Using PBE in SIESTA, we searched for the pressure at which the density of states near the Fermi level of InTe (rock salt) equalled 0.43 states/eV per atom within 0.01 states/eV per atom. Runs could be carried out only at 0, 2, 4, 6 and 8 GPa, so the search was restricted to these settings.

The first run, at 2 GPa, gave 0.48 states/eV per atom. The value was too high. Since one run could not tell us the direction, we tried 4 GPa next and obtained 0.45 states/eV per atom. A straight line through the last two runs reached the target at about 5.3 GPa. The nearest available setting was 6 GPa, which gave 0.43 states/eV per atom. With the result inside the tolerance around the target of 0.43 states/eV per atom, the search finished after three runs.